Locating a specified ionisation energy among films that contain selenium

Candidates: 14 films that contain selenium. The ionisation energy of each is calculated in turn with LDA in VASP 6.6.1 until one reaches 5.640 eV within 0.060 eV. The crystal structures were relaxed beforehand with a different method, PBEsol.

Candidate band gaps from earlier calculations are tabulated below.

```
candidate,crystal structure,film,band gap (eV)
Hg6Te5Se(010),Cm,6.8 Å,0.640
BiSbTe2Se(010),Cm,8.5 Å,0.386
ZnBe2CdTe3Se(010),Cm,10.3 Å,1.883
GeSe(11-20),R3m,21.5 Å,0.397
Sc2GeTe2Se2(100),Imm2,8.4 Å,0.395
Mg5Zn5Te6Se4(110),–,"11 Å, Se at the surface",1.619
Sn3Te2Se(10-10),P-3m1,7.6 Å,0.376
TaAlSeO3(001),–,"10 Å, Se at the surface",1.112
HgSe(10-10),P3_121,6.1 Å,0.703
AlAgSeS(010),Cc,12.2 Å,1.641
Bi2SeO2(101),I4/mmm,3.7 Å,1.677
Cd5Te4Se(010),R3m,4.5 Å,1.862
ZrSeO(001),P2_13,11.6 Å,1.371
Zn5Se2S3(11-20),R3m,7.7 Å,2.265
```

Within films that contain selenium, earlier results link a larger band gap to a higher ionisation energy in most cases. The selection relies on this.

Bi2SeO2(101) is calculated first. Its ionisation energy is 5.384 eV.

The result is below the target, so the next candidate has a larger band gap: ZnBe2CdTe3Se(010), at 1.883 eV. It gives 5.682 eV.

This crystal meets the target of 5.640 eV within tolerance. The search ends after two runs.